**Which share of Si replaced by Sn sets the Debye temperature of Mg2Si (antifluorite) to a given value**

The aim is the share of Si replaced by Sn at which Mg2Si (antifluorite) has a Debye temperature of 334.91 K (tolerance 10.00 K). Runs were done with PBEsol in VASP. There are no runs outside 0, 25, 50 and 75 %, so intermediate settings cannot be checked.

I began at 50 % and got 393.70 K.

That is too high, and one run does not show which direction helps, so I ran 0 % as well: 572.73 K.

A straight-line estimate through the last two runs gives about 66 %. Running the nearest setting, 75 %, yields 339.65 K.

That is close enough to 334.91 K to be within the tolerance, so no further runs are needed.